### Determination of the pressure that yields a prescribed lattice parameter a in CuBiSbCl (P3m1)

The pressure at which the lattice parameter a of CuBiSbCl (P3m1) reaches 3.9463 Å, within 0.0030 Å, is sought here by calculations with LDA in CP2K 2026.2. The settings considered here are restricted to 0, 0.5, 1 and 2 GPa.

The search is begun at 0 GPa, where 3.9780 Å is found.

It is known that pressure usually shortens the lattice parameters. With the current value too high, the calculation was therefore repeated at 0.5 GPa, which yielded 3.9614 Å.

A linear estimate from the last two runs places the target near 0.95 GPa. The closest setting available is 1 GPa, and it yields 3.9465 Å.

This lies within the tolerance, and the search was concluded after three runs.